Task: find the biaxial strain in the (001) plane at which the strain normal to the plane of Al2AsP (P-4m2) reaches -2.329 %, within 0.200 %. Calculations with PET-MAD-S 1.6 in UPET. Runs are available only at -2.4, -1.2, +1.2 and +2.4 %.

The first calculation, at -1.2 %, gives 1.102 %.

Because a crystal that is stretched in a plane usually gets thinner across it, a value that is too high calls for a step toward +2.4 %. Run at +2.4 %: -2.359 %.

This is within the tolerance around the target of -2.329 %, so the search ends here after two runs.